### Finding a target transverse speed of sound among crystals of space group Cmcm

Among 14 crystals of space group Cmcm, we look for a transverse speed of sound of 0.823 km/s, within 0.100 km/s. Calculations with PET-OMAD-S in UPET test the candidates one after another.

We already have the mean atomic mass for all candidates:

```
candidate,mean atomic mass (u)
InBr,97.4
HfNi,118.6
LiTi2N3,24.1
InCl,75.1
ZrPt,143.2
SrCaZnN2,44.2
InI,120.9
VGaO4,30.8
BaPd,121.9
ZrNi,75.0
NiB,34.8
LaPt,167.0
MoO3,36.0
YVAl6,37.7
```

For crystals of space group Cmcm, earlier results help. When the mean atomic mass is higher, the transverse speed of sound is mostly lower. The choice follows this trend. The first candidate is InBr. Its transverse speed of sound comes out at 1.234 km/s. Above target, so the search turns to a higher mean atomic mass. HfNi has 118.6 u and gives 1.949 km/s. For HfNi, the value went the wrong way. So mean atomic mass alone does not decide the result. We continue. Since the result is above the target, I picked LaPt, with a higher mean atomic mass of 167.0 u, and got 0.785 km/s. It meets the tolerance. This crystal is the answer, found after three runs.